The task is to find, among 10 crystals that contain silicon, one whose Fermi velocity is 9.11 ×10⁵ m/s within 0.20 ×10⁵ m/s. The Fermi velocity comes from revTPSS calculations in VASP, run for one candidate at a time. The table lists the volume per atom for each candidate, as obtained in earlier calculations.

```
candidate,volume per atom (Å³)
TaAlSiC (R3m),13.027
PtRhSi (half-Heusler),14.679
NbSi2 (I4/mmm),14.532
TiSi2 (I4/mmm),13.852
RuSi2 (fluorite),14.873
PtIrSi (half-Heusler),14.787
HfVSiC (R3m),13.366
Ag2HgSi (F-43m),17.836
Ni3Si (Cu3Au type),10.309
HfWSiC (R3m),14.000
```

Earlier results for crystals that contain silicon show that those with a larger volume per atom mostly have a higher Fermi velocity. That guides the choice of the next candidate. For PtIrSi, the first candidate, the result is 10.86 ×10⁵ m/s. The last result lies above the target. Going to a smaller volume per atom, the choice is HfVSiC with 13.366 Å³, giving 3.29 ×10⁵ m/s. From the last two results, the linear estimate is a volume per atom of about 14.458 Å³. Among those left, NbSi2 is nearest with 14.532 Å³. It gives 6.88 ×10⁵ m/s. The last result lies below the target. Going to a larger volume per atom, the choice is PtRhSi with 14.679 Å³, giving 9.16 ×10⁵ m/s. With this result inside the tolerance, the search is complete after four runs.